**Target volume per atom of Ni3P3TeCl3 (R3) and the strain along [0001] under uniaxial stress that yields it**

Using VASP with PBE+D3(BJ), we locate the strain along [0001] under uniaxial stress at which Ni3P3TeCl3 (R3) reaches a volume per atom of 19.81 Å³ to within 0.02 Å³. The available settings are limited to -1.6, -0.8, 0, +0.8 and +1.6 %.

Our starting point is +0.8 %, with a result of 19.72 Å³. We know that stretching a crystal usually gives it more volume. As the present value is too low, the search continues with +1.6 % and obtains 19.80 Å³. This lies within the tolerance of the target, and the search ends here.